**Finding a crystal with a given maximum zone-centre phonon frequency without LO shift among crystals of the CsCl type that contain molybdenum**

Here is our question. Which of 9 crystals of the CsCl type that contain molybdenum has a maximum zone-centre phonon frequency without LO shift of 142.49 cm⁻¹, within 7.00 cm⁻¹? We calculate the maximum zone-centre phonon frequency without LO shift for one candidate at a time, using PBEsol in VASP. The next table shows one known value per candidate. It is the mean nearest-neighbour distance, taken from earlier calculations.

| candidate | mean nearest-neighbour distance (Å) |
|---|---|
| AuMo | 2.76 |
| CoMo | 2.56 |
| MgMo | 2.78 |
| TaMo | 2.77 |
| NiMo | 2.56 |
| TiMo | 2.71 |
| WMo | 2.72 |
| VMo | 2.63 |
| NbMo | 2.77 |

The mean nearest-neighbour distance is a good guide here. For crystals of the CsCl type that contain molybdenum, earlier results show that a larger mean nearest-neighbour distance mostly means a higher maximum zone-centre phonon frequency without LO shift. We choose candidates with this in mind.

First we calculate MgMo. The result is 313.26 cm⁻¹.

This result is too high. So we pick a crystal with a smaller mean nearest-neighbour distance. We choose VMo, whose mean nearest-neighbour distance is 2.63 Å. It gives 300.71 cm⁻¹.

The value lies above the target. The next candidate should have a smaller mean nearest-neighbour distance. CoMo has 2.56 Å, and it gives 143.01 cm⁻¹.

This crystal fits. The search is over.